The maximum zone-centre phonon frequency without LO shift of Zn4SiSnO8 (I-4) should reach 854 cm⁻¹, within 1 cm⁻¹. The biaxial strain in the (110) plane needed for this is found by rigid-ion Morse calculations in LAMMPS. The available settings are limited to -1.5, -1, -0.5 and 0 %.

At 0 %, the first run yields 846 cm⁻¹.

With the value of the first run too low at the extreme setting, the search can proceed in one direction only. It continues with -1 %, giving 854 cm⁻¹. With the target of 854 cm⁻¹ met within tolerance, no further run is needed. The search took two runs.